Among 11 crystals that contain selenium, we look for an effective hole mass of 0.253 mₑ, allowing a tolerance of 0.010 mₑ. The effective hole mass is computed with LDA in SIESTA, one candidate at a time.

Earlier calculations provide the band gap for every candidate. These values are collected below.

```
candidate,structure,band gap (eV)
Cd4Te3Se,P-43m,0.575
Al2Ga4Se3S3,Cm,1.201
Zn2TeSe,P3m1,0.526
Ga3In3Se4S2,Cm,0.511
Mg3Zn3TeSe3S2,P31m,1.805
Mg5TeSe2S2,R3m,1.280
Zn4CdSe2S3,R3m,1.387
Al5Ga2InTe3Se5,Pm,0.755
Zn4TeSe2S,P3m1,0.394
CsLiSe,P4/nmm,2.431
Ga3InSe2S2,P3m1,0.869
```

Earlier results for crystals that contain selenium show that those with a larger band gap mostly have a larger effective hole mass. This tendency guides the choice among the candidates.

We start with Zn2TeSe, which gives 0.205 mₑ. The value falls short of the target, so we turn to a larger band gap and calculate Al5Ga2InTe3Se5 (0.755 eV), which yields 0.256 mₑ. This crystal matches the target of 0.253 mₑ within the tolerance and is the one that was looked for.